At what share of O replaced by S does the density of LaCO (C2/m) reach 5.15 g/cm³, within 0.04 g/cm³? This is determined by calculations with PBEsol in VASP. The available settings are limited to 0, 25, 50 and 75 %, and no runs can be made at other values.

The search begins at 50 %, with a result of 4.77 g/cm³. The value is too low, but a single run does not indicate the direction. A second run at 75 % gives 4.75 g/cm³.

The change moved away from the target. A run on the other side, at 25 %, gives 5.14 g/cm³. This is within the tolerance, and the search ends here.